We look for the biaxial strain in the (001) plane at which RuSi (P2_13) has a volume per atom of 13.13 Å³. A deviation of up to 0.02 Å³ is accepted. Each run is a PBE calculation with VASP. Only the settings -2.25, -1.5, -0.75 and 0 % are available for runs.

We start at 0 %. The result is 13.27 Å³. So far the result is too high. From physics, stretching a crystal usually gives it more volume. The next setting is chosen on the side this points to. −0.75 % gives 13.18 Å³. Drawing a straight line through the last two results gives about −1.17 %. The next run is at −1.5 %, the nearest option. The result is 13.10 Å³. The search ends without a match. The target, 13.13 Å³, falls between the results for the neighbouring settings −1.5 % and −0.75 %. Both miss it by more than the tolerance. −1.5 % comes closest, at 13.10 Å³. Interpolating linearly gives about −1.22 %.

Here is the full list of runs. The order is the order in which they were made.

```
strain (%)  volume per atom (Å³)
0                          13.27
−0.75                      13.18
−1.5                       13.10
```